Matching a mean nearest-neighbour distance within crystals that contain calcium

Among 11 crystals that contain calcium, one with a mean nearest-neighbour distance of 2.6031 Å (tolerance 0.0200 Å) is wanted. Candidates are calculated singly with PBEsol in VASP. The mean atomic mass of each candidate is already known:

| candidate | mean atomic mass (u) |
|---|---|
| SrCaHfTiO6 (I-4) | 45.0 |
| Ca3ZrAs2C (P-6m2) | 53.3 |
| CaLa2FeO6 (R-3) | 47.0 |
| SrCaTiSnO6 (P4mm) | 39.0 |
| Ca2Zn3O5 (R3m) | 35.6 |
| Ca3Ru2 (P4_132) | 64.5 |
| BaCaTi2O6 (P4mm) | 36.9 |
| CaCuSnO4 (I4mm) | 40.9 |
| CaCu2O2 (I4_1/amd) | 39.8 |
| Ca4AsPO (I4mm) | 40.3 |
| CaAg2S2 (P-3m1) | 64.0 |

The choice of candidate follows a trend seen in earlier results for crystals that contain calcium: a higher mean atomic mass mostly comes with a larger mean nearest-neighbour distance.

The first candidate is CaCuSnO4, with a mean nearest-neighbour distance of 2.0430 Å. The value falls short. Ca3ZrAs2C, with a higher mean atomic mass of 53.3 u, is tried next and gives 2.6098 Å. This is the crystal the search was looking for.